### Share of Si replaced by Mo required for a target lattice parameter a in SiC (zinc blende)

The target is a lattice parameter a of 4.62 Å for SiC (zinc blende), within 0.01 Å, and the setting to be found is the share of Si replaced by Mo. All runs use PBE in GPAW. Calculations can be run only at the following settings: 0, 25, 75 and 100 %.

We start at 25 %, which gives 4.51 Å. This is too low, and one run alone does not show which way to go, so a second run is made at 75 %. It gives 4.62 Å. This meets the tolerance, and no further runs are needed.